Screening of bismuth-doped crystals by substitution energy

Search over 14 bismuth-doped crystals. Target substitution energy: 2.75 eV within 0.20 eV. Each candidate is a separate r2SCAN+D3(BJ) calculation in the unnamed code.

The following table gives the change in volume per atom of each candidate. All values come from earlier calculations.

```
candidate  crystal structure                      defect  change in volume (%)
SiB3                    Imma  Bi-doped, cell of 64 atoms                   2.2
GeSe2                  I-42d  Bi-doped, cell of 48 atoms                   1.7
SbTe                   P-3m1  Bi-doped, cell of 48 atoms                   0.4
Sb2TeSe2                 R3m  Bi-doped, cell of 35 atoms                   0.6
PtTe2              CdI2 type  Bi-doped, cell of 27 atoms                   0.3
Ga4Te3Se               P-3m1  Bi-doped, cell of 48 atoms                  -0.5
Mg3Zn2O5                R-3m  Bi-doped, cell of 70 atoms                   3.2
ZrMo3Te8                  Pm  Bi-doped, cell of 24 atoms                   0.5
Ga3Se2S                 P3m1  Bi-doped, cell of 36 atoms                   2.0
Te6Br2O11               Cmcm  Bi-doped, cell of 38 atoms                   0.9
WMoSeS3                 P3m1  Bi-doped, cell of 24 atoms                   5.5
TaSe2                    R3m  Bi-doped, cell of 24 atoms                   0.9
NbSe2               P6_3/mmc  Bi-doped, cell of 54 atoms                   0.0
BaAu2SnS4             C222_1  Bi-doped, cell of 32 atoms                   0.3
```

The search relies on earlier results for bismuth-doped crystals. In these, the substitution energy is mostly higher where the change in volume per atom is larger. Starting candidate: Bi-doped GeSe2, with 1.27 eV. Too low. So the next pick has a larger change in volume per atom. Bi-doped Mg3Zn2O5, with 3.2 %, gives 5.28 eV. Linear estimate from the last two results: change in volume per atom of about 2.3 %. Nearest remaining candidate: Bi-doped SiB3, 2.2 %. Result: 2.86 eV. This is the crystal that was looked for. The search ends here.